We sought the share of Zn replaced by Mg at which ZnO (wurtzite) had a mean nearest-neighbour distance of 1.9870 Å, within 0.0006 Å, and answered the question with optB88-vdW in SIESTA 5.4.2. Calculations could be performed at 0, 16.7, 50, 83.3 and 100 %, and at these settings alone.

The search began at 100 %, where the value came out at 1.9995 Å. The first run used the extreme setting at one end of the available range, and its value was already too high. Only settings on one side of it could therefore bring the value down, and the next run used 50 %, which gave 1.9921 Å. The last two runs, joined by a straight line, pointed to about 16 %. The next run was therefore made at 16.7 %, the nearest setting available, and gave 1.9886 Å. A linear estimate from the last two runs placed the target near 1 %. The run was made at the nearest available setting, 0 %, and gave 1.9868 Å. This lay within the tolerance of the target, and the search ended there after four runs.